**The minimum direct gap of Lu2S3 (Pnma) as a function of strain along [001] under uniaxial stress**

For Lu2S3 (Pnma), we need the strain along [001] under uniaxial stress at which its minimum direct gap comes to 1.061 eV within 0.004 eV. We find it with r2SCAN runs in VASP. Runs can only be done at -2, -1, 0, +1 and +2 %.

Starting at +1 %, the calculation yields 1.041 eV. Since the result falls short and a single run cannot show the direction, we probe +2 %. The result is 1.062 eV. The target of 1.061 eV is thus met within the tolerance after two runs.